The task was to identify which of 13 films that contain tellurium has an ionisation energy of 5.7 eV within 0.1 eV. The ionisation energy was computed successively for individual candidates with HSE06@PBE in GPAW. Structural relaxation had been carried out beforehand using PBEsol.

As a starting point, the table below lists the band gap of each candidate as obtained in earlier calculations.

```
candidate          crystal structure    film  band gap (eV)
Pb3TeSe2(010)                 P2_1/m   4.4 Å          1.871
CdTe(110)                zinc blende   6.9 Å          2.238
Pb2TeS(11-20)                   P3m1   6.5 Å          0.933
ZnCdTe2(110)                   I-42d   6.7 Å          2.282
Ge4Te2SeS(010)                    Cm   8.0 Å          1.052
RbTlTe(010)                     Pnma   5.1 Å          1.950
TlBiTe2(11-20)                  R-3m   9.0 Å          1.011
ZnCdTeSe(11-20)                 P3m1   8.6 Å          2.497
Y2TeO6(10-11)                    R-3  14.7 Å          4.731
Ge3TeSeS(010)                     Cm   5.9 Å          0.913
Ge4SnTe5(010)                     Cm   4.2 Å          0.711
HfGeTe4(110)                  Cmc2_1   7.7 Å          1.210
Na2Li2TeSe(11-20)                R3m   4.7 Å          3.058
```

Earlier results for films that contain tellurium show that those with a larger band gap mostly have a higher ionisation energy. This trend was used to guide the choice among the candidates.

For TlBiTe2(11-20), the first candidate, the calculation yields 4.7 eV.

Since the result is too low, ZnCdTe2(110), whose band gap is larger at 2.282 eV, was calculated next, giving 5.7 eV.

The result lies within the tolerance, and this crystal is therefore the one sought.